This report covers a search for the pressure that gives TiMnO3 (R3c) a band gap of 0.695 eV within 0.010 eV, based on PBEsol calculations in GPAW 26.7.0. Calculations are restricted to the settings 0, 2.5, 5, 7.5 and 10 GPa.

A first run at 7.5 GPa gives a value of 0.638 eV.
The value falls short of the target. To establish which way to go, a run at 2.5 GPa follows. It gives 0.741 eV.
The last two runs, joined by a straight line, point to roughly 4.7 GPa. Run at 5 GPa: 0.689 eV.
The search ends here, since the result is close enough to the target. Total: three runs.